This search goes through 12 films that contain phosphorus to find one with an electron affinity of 4.40 eV, within 0.05 eV. The electron affinity is calculated with HSEsol in VASP, one candidate at a time. For the geometry, the structures were taken as relaxed earlier with PBEsol.

The table below collects the band gap for all candidates, known from earlier calculations.

```
candidate           crystal structure                     film  band gap (eV)
Al5As2P3(100)                    Imm2                    5.9 Å          0.884
Ga2In2AsPN2(11-20)                  –    7 Å, P at the surface          0.375
Ga2AsP(11-20)                     R3m                    3.9 Å          2.354
Al2AsP(100)                    Pmn2_1                    9.9 Å          1.469
Al2InP3(11-20)                   P3m1                    7.9 Å          2.024
AlPS4(100)                        I-4                    8.3 Å          3.030
Al4SbAs2P(11-20)                  R3m                    8.1 Å          1.488
In4AsP3(11-20)                      –  10 Å, As at the surface          1.509
LiCrPBr(11-20)                   P3m1                    5.3 Å          1.236
Ga3SbAsP(11-20)                  P3m1                    8.1 Å          1.427
RuP2(010)                        Pnnm                   11.7 Å          1.061
Al2SbP(11-20)                    P3m1                    4.1 Å          2.349
```

What do earlier results for films that contain phosphorus tell us? Mostly, a larger band gap goes together with a smaller electron affinity, and we will let this guide the choice.

To start, we calculate Ga2AsP(11-20) and obtain 3.51 eV.

That falls short, so the next candidate is Al5As2P3(100), with a smaller band gap of 0.884 eV. Its result is 5.08 eV.

Next, we draw a straight line through the last two results. It meets the target near a band gap of 1.521 eV, so we take In4AsP3(11-20), the closest remaining candidate at 1.509 eV, and get 4.02 eV.

From the last two results, a linear estimate points to a band gap of roughly 1.285 eV. We try LiCrPBr(11-20), whose band gap of 1.236 eV is nearest, and obtain 4.31 eV.

Using a straight line through the two latest results, the estimate is a band gap of about 1.151 eV. Of the candidates left, RuP2(010) (1.061 eV) is closest, and its result is 4.90 eV.

So far the search has not found a match. From the results and the rule that guided the search, the crystal we want should have a band gap between 1.061 eV and 1.236 eV, yet none of the remaining candidates falls in that range. The closest result came from LiCrPBr(11-20), with 4.31 eV.